We want the thickness of a film with (11-20) faces at which CoRh (R-3m) has a mean nearest-neighbour distance of 2.530 Å, to within 0.002 Å, and we find it with MACE-MPA-0 calculations in MACE. The choice is limited to the settings that can actually be calculated, namely 5.2, 6.5, 7.8 and 9.1 Å.

The first run, at 7.8 Å, gives 2.516 Å. Since the result falls short and one run says nothing about the direction, we try 5.2 Å, which gives 2.496 Å. The last step made things worse, so the search turns back to 9.1 Å on the other side. There the result is 2.529 Å. This is close enough to the target of 2.530 Å, and the search stops.